Calculations with SevenNet-l3i5, performed in SevenNet, are used to locate the pressure at which Ta2NbSi6 (C222) has a density of 8.12 g/cm³, within 0.01 g/cm³. Calculations are available only at the following settings: 0, 2.5, 5 and 7.5 GPa.

An initial run is made at 2.5 GPa, and it gives 7.92 g/cm³. It is well established that pressure raises the density. As the current result was too low, the setting 7.5 GPa was the sensible next choice, and it returned 8.11 g/cm³. This meets the target within the tolerance, and two runs were needed in all.